Task: find the pressure that gives HfTiMo2Si4 (Pmm2) a lattice parameter c of 4.8641 Å, within 0.0040 Å. The answer comes from PBEsol calculations done in GPAW. A run can be set up at 0, 1.5, 3, 4.5 and 6 GPa, but not at any other setting.

The first setting is 3 GPa, and it gives 4.8222 Å.

The current result is too low, and pressure usually shortens the lattice parameters. The search therefore continues with 0 GPa, which gives 4.8652 Å.

That lies within the tolerance around the target of 4.8641 Å. The search stops here.